The aim is to find a crystal among 16 crystals that contain molybdenum whose formation energy is -2.65 eV/atom, accurate to 0.10 eV/atom. Candidates are run one at a time with r2SCAN in the unnamed plane-wave code. Earlier calculations give the following mean nearest-neighbour distances for the candidates.

| candidate | structure | mean nearest-neighbour distance (Å) |
|---|---|---|
| MoSiC | I4mm | 2.1417 |
| CrW2MoN4 | P3m1 | 2.1179 |
| AlRu3Mo2 | P4/mmm | 2.6296 |
| TiMoN2 | P6_3/mmc | 2.1452 |
| WMoGe | R3m | 2.6676 |
| RuMoSi4 | P4/mmm | 2.4800 |
| TiNiWMo | F-43m | 2.6609 |
| AlRh2Mo | P4/mmm | 2.6037 |
| TaMoN2 | R-3m | 2.1730 |
| CsScMo2O8 | P-3m1 | 1.9095 |
| WMoO4 | Pc | 1.9751 |
| TaMo2SiC4 | P3m1 | 1.9887 |
| TaW2Mo | P4/mmm | 2.7643 |
| AgIrRuMo | P3m1 | 2.6757 |
| TiMoCN | P4mm | 2.1213 |
| Ti3Cu7Mo3 | R3m | 2.5054 |

The choice is guided by earlier results for crystals that contain molybdenum, in which candidates with a larger mean nearest-neighbour distance mostly have a higher formation energy.

The first candidate is AlRu3Mo2, and its formation energy comes out as -0.21 eV/atom.

This is above the target, so we move to a crystal with a smaller mean nearest-neighbour distance, namely CsScMo2O8 (1.9095 Å), which gives -2.60 eV/atom.

That makes this the crystal we were after, and the search is complete.